How to screen crystals of space group P1 for a target band gap

This search goes through 8 crystals of space group P1 to find one with a band gap of 2.7 eV, within 0.1 eV. The band gap is calculated with PBE in CP2K 2026.2, one candidate at a time. These calculations start from structures that had already been relaxed with PBEsol.

We already know the mean atomic mass of all candidates. It is listed below.

| candidate | mean atomic mass (u) |
|---|---|
| Sc2TeSeO | 62.50 |
| LiAg3C2O6 | 37.55 |
| Si8GeSn | 41.60 |
| K2Li8TaNbO10 | 25.80 |
| Pd4TeSe3S4 | 76.54 |
| YAlGaN3 | 37.94 |
| Sc3Ga4InN8 | 40.04 |
| Si8GeSn3 | 54.45 |

What do earlier results for crystals of space group P1 tell us? Mostly, a higher mean atomic mass goes together with a smaller band gap, and we will let this guide the choice.

First on the list is Sc2TeSeO, which gives a band gap of 0.0 eV.

This is too low, so a crystal with a lower mean atomic mass is taken next: LiAg3C2O6, with 37.55 u. It gives 1.0 eV.

That falls short, so the next candidate is K2Li8TaNbO10, with a lower mean atomic mass of 25.80 u. Its result is 4.1 eV.

So far the search has not found a match. From the results and the rule that guided the search, the crystal we want should have a mean atomic mass between 25.80 u and 37.55 u, yet none of the remaining candidates falls in that range. The closest result came from K2Li8TaNbO10, with 4.1 eV.